Finding the biaxial strain in the (0001) plane that gives LiMgPt4 (P-6) a target density

At which biaxial strain in the (0001) plane does the density of LiMgPt4 (P-6) come to 14.6 g/cm³, within 0.1 g/cm³? To answer this, PBEsol calculations are run in GPAW at several settings. Only the settings 0, +1.2, +2.4 and +3.6 % can be computed.

The first run, at 0 %, gives 15.3 g/cm³. Because stretching a crystal usually lowers its density, and the value so far is too high, the workflow moves to +2.4 %. This run gives 14.9 g/cm³. A linear estimate from the last two results places the target near +4.2 %. The next run is therefore at +3.6 %, the closest setting available, and it gives 14.6 g/cm³. The search is complete after three runs, because this value is within the tolerance.